Transverse strain of TiTaCo9W (P3m1) as a function of strain along [0001] under uniaxial stress

Sought: the strain along [0001] under uniaxial stress that gives TiTaCo9W (P3m1) a transverse strain of -0.36 % ± 0.04 %. Method: r2SCAN. Program: VASP. Calculations are available only at -2.4, -1.2, +1.2 and +2.4 %.

An initial calculation at +1.2 % gives -0.24 %. It is known that a crystal that is stretched in one direction usually shrinks across it. As the value so far is too high, the search continued with +2.4 %. The result was -0.46 %. No setting meets the tolerance. The neighbouring settings +1.2 % and +2.4 % bracket the target -0.36 %, but neither result is close enough. The closest is +2.4 %, with -0.46 %. Linear interpolation between the two results reaches the target at about +1.9 %.